The aim was to find the thickness of a film with (11-20) faces at which the electron affinity of MgZnO2 (P3m1) reached 3.14 eV, within 0.01 eV. Calculations with PBE in SIESTA were used. Structure relaxation had been done earlier with PBEsol. Runs were possible only at 4.9, 6.5, 8.2 and 9.8 Å.

The first run, at 9.8 Å, gave 3.39 eV. The search opened at an extreme setting. The value there exceeded the target, so the next run moved inward to 8.2 Å, which yielded 3.33 eV. The last step went the right way but not far enough, so the next run was at 6.5 Å. It gave 3.28 eV. The result moved toward the target but fell short. A run further on, at 4.9 Å, gave 3.14 eV. This was close enough to 3.14 eV to end the search. In total it took four runs.